## Tuning the transverse strain of ScAl2BiO6 (R3) by strain along [1-100] under uniaxial stress

This entry determines the strain along [1-100] under uniaxial stress at which the transverse strain of ScAl2BiO6 (R3) reaches 0.5 %, within 0.1 %, using PET-MAD-S 1.6+D3(BJ) calculations in UPET. Calculations are available only at the following settings: -1.6, -0.8, +0.8 and +1.6 %.

A first calculation at +1.6 % returns −0.4 %. At this point the value is too low. From physics, a crystal that is stretched in one direction usually shrinks across it, so +0.8 % comes next, with a result of −0.2 %. On a straight line through the previous two results the target falls at about −2.00 %. Running at −1.6 %, the nearest setting, gives 0.5 %. With that, the result lies within the tolerance, and the search stops after three runs.